Adjusting shear strain between [100] and [001] to reach a chosen band gap in SrCaTi2O6 (I-42m)

Target: a band gap of 2.345 eV for SrCaTi2O6 (I-42m), within 0.002 eV. To get there, the shear strain between [100] and [001] is changed and each run is calculated in SIESTA 5.4.2 with vdW-DF2. Structures used here were first relaxed at the PBEsol level. We can set up runs at 0, +1.5, +3 and +4.5 % and at no other setting.

Run 1, at 0 %, yields 2.268 eV. First run used the outermost setting, and the value was too low. That leaves settings on one side only. Next: +1.5 %, which gives 2.327 eV.

Moving further in the same direction, to +3 %, gives 2.346 eV. Target reached, and the search ends after three runs.